The goal is to find, among 8 hydrogen interstitials in crystals that contain silver, one with a defect formation energy of -0.30 eV ± 0.03 eV. Each candidate is calculated with r2SCAN in the unnamed code.

Known values of maximum shift of a host atom from earlier calculations are collected here for all candidates.

```
candidate	crystal structure	defect	max. shift of a host atom (Å)
BaAgBi	P6_3/mmc	H interstitial, cell of 25 atoms	0.293
Ag4Br3Cl	Pm-3m	H interstitial, cell of 33 atoms	0.898
CaAg	CsCl type	H interstitial, cell of 33 atoms	0.141
CsAgO	I4/mmm	H interstitial, cell of 37 atoms	0.308
Cu3AgO2	R-3m	H interstitial, cell of 25 atoms	0.408
Cu2AgAsS4	I-42m	H interstitial, cell of 41 atoms	0.819
CsAgC2	P4_2/mmc	H interstitial, cell of 33 atoms	0.575
Ag4SnBi	F-43m	H interstitial, cell of 25 atoms	0.284
```

Previous results for hydrogen interstitials in crystals that contain silver show maximum shift of a host atom and defect formation energy rising together in most cases, with a larger maximum shift of a host atom usually paired with a higher defect formation energy. This guides the selection.

Starting with the H interstitial in Cu2AgAsS4, we obtain a defect formation energy of 0.91 eV. Above the target, so the search turns to a smaller maximum shift of a host atom. The H interstitial in Ag4SnBi, at 0.284 Å, yields 0.49 eV. The result is above the target. We move to a smaller maximum shift of a host atom and try the H interstitial in CaAg (0.141 Å), which gives -0.30 eV. This crystal meets the target of -0.30 eV within tolerance, so the search stops.